It was to be found at which share of Si replaced by Ge the in-plane Young's modulus of SiC (single layer) comes to 158.54 N/m, within 0.70 N/m. For this, calculations were run with PET-MAD-S 1.6 in UPET. The answer has to be looked for among 0, 25, 50, 75 and 100 %, since runs are possible at these settings only.

A value of 144.03 N/m was obtained from the first run, at 100 %. Since the first run already used an extreme setting and its value came out too low, the search could only continue in one direction. The next run was made at 75 %, which gave 149.46 N/m. A straight line through the last two results gives about 33 % for the target. The nearest available setting is 25 %, which gave 156.68 N/m. Going further in the same direction, a run at 0 % was made, giving 158.31 N/m. This agrees with the target of 158.54 N/m within the tolerance. In total, four runs were made.

For reference, the runs are collected in the table below, in order of execution.

```
share replaced (%)  in-plane Young's modulus (N/m)
100                                         144.03
75                                          149.46
25                                          156.68
0                                           158.31
```